Finding the biaxial strain in the (001) plane that gives ZrTiSi2 (Pmn2_1) a wanted in-plane stress

Question: at what biaxial strain in the (001) plane is the in-plane stress of ZrTiSi2 (Pmn2_1) equal to 3.77 GPa, within 0.70 GPa? Method: PBE calculations with GPAW. Keep in mind that runs can be done at -2.4, -1.2, +1.2 and +2.4 % and nowhere in between.

A first run at −2.4 % gives −8.27 GPa.

The value is too low. Since more stretching needs more tensile stress, the next setting to try is −1.2 %, which gives −3.92 GPa.

A linear estimate from the last two runs points to about +0.9 %, so we run at +1.2 %, the closest setting, and get 3.51 GPa.

This is within the tolerance, so the search stops here.